The question here is at which share of Cd replaced by Mn the maximum zone-centre vibration frequency of CdTe (zinc blende) reaches 180.65 cm⁻¹, within 1.00 cm⁻¹. We answer it with calculations using HSE06 in the unnamed plane-wave code. Keep in mind that runs exist for 0, 25, 50, 75 and 100 % only.

Starting at 100 %, we obtain 189.25 cm⁻¹. The first run was made at an extreme setting, and the result was above the target. Only one side of the range is left to try. With 50 % the value is 183.35 cm⁻¹. A straight line through the last two runs reaches the target at about 27 %. The nearest setting available is 25 %, which gives 180.17 cm⁻¹. Since this is within the tolerance, the search is complete.